The target was a band gap of 2.8 eV, with a tolerance of 0.1 eV, and the candidates were 8 crystals that contain zinc. Each run used PBEsol in SIESTA 5.4.2 and covered a single candidate. The table below lists the mean nearest-neighbour distance of each candidate, taken from earlier calculations.

| candidate | structure | mean nearest-neighbour distance (Å) |
|---|---|---|
| ZnGa4CdSe8 | C2 | 2.4605 |
| Zn3Hg3Se2S4 | P3m1 | 2.4466 |
| Zn4Hg2Te4SeS | C2 | 2.5601 |
| ZnCO3 | R-3c | 1.4618 |
| TiZnBr6 | R-3 | 2.5206 |
| Zn4Hg4Te5S3 | P3m1 | 2.5732 |
| Mg4Zn4Se3S5 | R3m | 2.4124 |
| ZnRu2Ge | P4/mmm | 2.5737 |

Earlier data on crystals that contain zinc showed a larger mean nearest-neighbour distance mostly paired with a smaller band gap. The next candidate was chosen with this in mind. For the first candidate, ZnGa4CdSe8, the calculation gave 1.4 eV. Since the value was below the target, the search moved to a smaller mean nearest-neighbour distance with Mg4Zn4Se3S5, at 2.4124 Å, which gave 1.9 eV. The last value fell short of the target, so ZnCO3, with its smaller mean nearest-neighbour distance of 1.4618 Å, was calculated next, giving 3.8 eV. After three runs, the search was stopped. The results gathered and the guiding rule placed the mean nearest-neighbour distance of the wanted crystal between 1.4618 Å and 2.4124 Å, but no remaining candidate had a value there. Of the crystals computed, Mg4Zn4Se3S5 came closest, with 1.9 eV.